## A search over the biaxial strain in the (100) plane for a target minimum optical phonon frequency of Si3Ge (P-4m2)

For Si3Ge (P-4m2), I determine with PET-OMAD-S calculations in UPET 0.3.1 the biaxial strain in the (100) plane at which the minimum optical phonon frequency comes to 124.5 cm⁻¹ within 0.5 cm⁻¹. Calculations were feasible at 0, +1.2, +2.4 and +3.6 % and at no other setting.

My first run, at 0 %, gives 114.4 cm⁻¹. My first result, obtained at one limit of the settings, was below the target. With only one direction left to explore, I ran +2.4 % next and obtained 122.3 cm⁻¹. The last two runs, joined by a straight line, put the target at roughly +3.1 %. At +3.6 %, the nearest available setting, I find 124.7 cm⁻¹. This matches the target of 124.5 cm⁻¹ within the tolerance, so I stopped the search after three runs.